Exercise: the pressure that gives Cu2AgSn (R3m) a chosen mean nearest-neighbour distance

Find the pressure at which Cu2AgSn (R3m) has a mean nearest-neighbour distance of 2.6006 Å, within 0.0020 Å. The runs use PBEsol in VASP. Runs are possible only at 0, 2, 4 and 8 GPa.

Start at 4 GPa: the result is 2.5893 Å. With the value too low and given that pressure usually brings the atoms closer together, the search moves to 2 GPa. Result: 2.6014 Å.

This lies within the tolerance, so the search ends after two runs. To hit 2.6006 Å exactly, interpolation between the runs suggests about 2.13 GPa.